The question here is which of 11 sulfur vacancies reaches a defect formation energy of 3.272 eV, within 0.040 eV. Candidates are calculated one after the other with rev-vdW-DF2, using VASP.

Earlier calculations give the maximum shift of a host atom for every candidate, as shown in the following table.

```
candidate,crystal structure,defect,max. shift of a host atom (Å)
TaWMoS6,Cm,"S vacancy (site 4 of 6), cell of 26 atoms",0.1
HfTiS4,P-3m1,"S vacancy (next to 3 Hf), cell of 23 atoms",0.0
TiMo3S8,P-6m2,"S vacancy (site 4 of 4), cell of 35 atoms",0.1
WMoSe3S,P3m1,"S vacancy (next to 3 Mo), cell of 35 atoms",0.1
Sr2Pb2SO3,Fmm2,"S vacancy, cell of 31 atoms",0.7
PdSeS,P2_1/c,"S vacancy, cell of 23 atoms",0.4
WMoTeS3,P3m1,"S vacancy (site 1 of 3), cell of 23 atoms",0.1
Ga3InS4,P3m1,"S vacancy (site 4 of 4), cell of 31 atoms",0.1
HfWTe2S2,P-6m2,"S vacancy, cell of 23 atoms",1.0
TaCrS4,P-6m2,"S vacancy (next to 3 Ta), cell of 23 atoms",0.1
Hf3TiS8,P2/m,"S vacancy (site 2 of 3), cell of 23 atoms",0.4
```

Within sulfur vacancies, previous results show an opposite trend between the two properties: as the maximum shift of a host atom increases, the defect formation energy mostly decreases. The next candidate is chosen with this in mind.

1. The S vacancy in HfTiS4 is calculated first, with a result of 3.957 eV.
2. To bring the result down, the search picks a crystal with a larger maximum shift of a host atom: the S vacancy in Hf3TiS8 (0.4 Å). It gives 3.016 eV.
3. To bring the result up, the search picks a crystal with a smaller maximum shift of a host atom: the S vacancy in TaWMoS6 (0.1 Å). It gives 3.280 eV.

This crystal fits the search, and no further candidates are needed.